Question: which of 12 crystals of three elements reaches a volume per atom of 14.15 Å³, to within 0.50 Å³? Candidates are run one after another with SevenNet-0 in SevenNet 0.13.0. The table below gives the known mean atomic mass of each candidate.

```
candidate  structure  mean atomic mass (u)
Lu2MgO4       I4/mmm                  62.6
Fe2Ni3Pt3       P4mm                 109.1
CdSnP2         I-42d                  73.3
TiNi2Sb      Heusler                  71.8
GaCuF4          R-3m                  34.9
Li4TiO4         Cmcm                  15.5
Fe2ReSi      Heusler                  81.5
Ca2SiO4         Pnma                  24.6
Li8TiO6          R-3                  13.3
MgGeP2         I-42d                  39.7
Al6AsP5           R3                  32.6
Mg4OF6      P4_2/nmc                  20.7
```

For crystals of three elements, earlier results point to a rule: a higher mean atomic mass usually means a larger volume per atom. That guides the choice of candidates. The search begins with GaCuF4, at 11.31 Å³. Too low. We move to a higher mean atomic mass and try Lu2MgO4 (62.6 u), which gives 11.67 Å³. Since that is too low, we pick CdSnP2, whose mean atomic mass is higher at 73.3 u. Its result is 26.28 Å³. A linear estimate from the last two results points to a mean atomic mass of about 64.4 u. The closest remaining candidate is TiNi2Sb, at 71.8 u, and it gives 14.31 Å³. This crystal is the one we were after, and the search ends.